## A search among crystals that contain oxygen for a chosen refractive index

Which of 8 crystals that contain oxygen has a refractive index of 2.197, within 0.020? To find out, the refractive index is calculated with AK13 in VASP for one candidate at a time. The crystal structures used here had been relaxed beforehand with PBEsol.

We begin from the band gap of the candidates, taken from earlier calculations and given in the table that follows.

```
candidate          band gap (eV)
Ba2TiSnO6 (Fm-3m)           3.31
LiAlO2 (R-3m)               8.21
LiGaO2 (R-3m)               5.28
Li3AlGa2O6 (C2/m)           5.78
Ba2ZrTiO6 (Fm-3m)           2.90
Ba2HfTiO6 (Fm-3m)           2.99
Li3Al2GaO6 (C2/m)           6.56
Ba2TiPbO6 (Fm-3m)           1.84
```

Earlier results for crystals that contain oxygen show that those with a larger band gap mostly have a lower refractive index. We use this to guide the choice among the candidates. For Li3AlGa2O6, the first candidate, the calculation yields 1.768. Since the value is too low, we choose Ba2ZrTiO6, which has a smaller band gap of 2.90 eV. The calculation yields 2.270. A straight line through the last two results puts the target at a band gap of about 3.32 eV. Of the candidates left, Ba2TiSnO6 comes nearest, at 3.31 eV, and it gives 2.192. This time the target is met. Ba2TiSnO6 gives 2.192, found after three runs.